The task is to find the strain along [110] under uniaxial stress at which Mn3Ga (Fm-3m) has a density of 8.371 g/cm³, within 0.007 g/cm³, using PBEsol calculations in the unnamed code. The calculations can only be run at a fixed set of settings: 0, +1.5, +3 and +4.5 %.

Starting at 0 %, the calculation gives 8.397 g/cm³. It is well established that stretching a crystal usually lowers its density. Given that the current value is too high, +1.5 % is the natural next choice, and it yields 8.375 g/cm³. That meets the target within the tolerance, so no further runs are needed.